For VSiGe (F222), we search for the share of V replaced by Hf that gives a density of 7.1 g/cm³ within 0.2 g/cm³, using PBEsol in VASP. Runs exist only at the following settings: 0, 25, 50, 75 and 100 %.

We start at 100 % and obtain 9.4 g/cm³.

A value that is too high at the outermost setting leaves only one direction open. The search therefore tries 75 % next and obtains 8.7 g/cm³.

A linear estimate from the last two runs puts the target near 18 %. We run at 25 %, the closest setting available, and obtain 7.2 g/cm³.

This lies within the tolerance, so the search stops.